## Tuning the density of In2AsP (P-4m2) by biaxial strain in the (001) plane

It is to be determined at which biaxial strain in the (001) plane the density of In2AsP (P-4m2) reaches 5.157 g/cm³, within 0.007 g/cm³. This is answered by calculations with PET-OMAD-S in UPET. Only the settings -1, 0, +1 and +2 % are available for runs.

At 0 %, a value of 5.200 g/cm³ is obtained in the first run. So far the result is too high. It is known that stretching a crystal usually lowers its density. The search is therefore moved to +1 %, and 5.157 g/cm³ is obtained. This result is accepted as within the tolerance, and the search is concluded.